The target is a volume per atom of 17.14 Å³ for SnF2 (P4_12_12), with a tolerance of 0.04 Å³. We vary the biaxial strain in the (001) plane and compute each setting with PBEsol in VASP. We restrict the calculations to the settings -1, 0, +1 and +2 %, since the setup admits no others.

Starting at 0 %, we find 17.39 Å³.

The current value is too high. Since stretching a crystal usually gives it more volume, the search moves to -1 %, which gives 17.14 Å³. The result meets the target of 17.14 Å³ within the tolerance, so the search stops here.